Runs with r2SCAN in GPAW search for the share of Si replaced by Pb that brings the density of states near the Fermi level of Si6GeSn (P-42m) to 0.12 states/eV per atom, within 0.01 states/eV per atom. Runs are possible only at 16.7, 50, 83.3 and 100 %.

A first calculation at 16.7 % returns 0.06 states/eV per atom.

Run one took an extreme setting and fell short. Settings on one side are all that is left. Trying 50 % gives 0.12 states/eV per atom. This lies within the tolerance. Done in two runs.